To find the strain along [010] under uniaxial stress that brings the minimum direct gap of ZnSiO3 (Imm2) to 2.39 eV (within 0.01 eV), I ran a series of PBE calculations in GPAW 26.7.0. I can only run the calculations at -3, -2, -1 and 0 %, so the answer has to come from one of those settings.

My first run was at 0 %, which gives 2.31 eV. A run at one limit of the range gave a value that is too low. The search can only move inward from there. Next comes -1 %, with a result of 2.40 eV. Since this is within the tolerance, I ended the search here.